## Band gap search among crystals of four elements

The band gap of 14 crystals of four elements is calculated one by one with r2SCAN (VASP) until one reaches 4.04 eV within 0.10 eV. Known values of formation energy from previous calculations, per candidate:

```
candidate,formation energy (eV/atom)
Ba4Hf5PbO15 (P4/mmm),-3.568
ScNbPb2O6 (P4/mmm),-2.516
CaZnIN (R3m),-0.735
Al4In2WO12 (P1),-2.624
LaAl2GaSb4 (Cm),-0.358
CoCu2SnSe4 (I-42m),-0.357
ZrHfCo4Si4 (C2/m),-0.740
Mg3ZnSeS3 (Pm),-1.446
MgZnCdS3 (P3m1),-1.120
Cd4TeSe2S (Pmmm),-0.575
MgCd2CoO4 (P3m1),-1.556
Mg2Cu2AsP (P-6m2),-0.400
Y2AlGaN4 (P3m1),-1.268
YSc2Al3N6 (Amm2),-1.552
```

The choice of candidates relies on earlier results for crystals of four elements, in which a higher formation energy has mostly come with a smaller band gap.

Start with YSc2Al3N6: 1.30 eV. Below target, so lower formation energy next: Ba4Hf5PbO15, formation energy -3.568 eV/atom, gives 3.98 eV. This is the crystal sought. Search closed.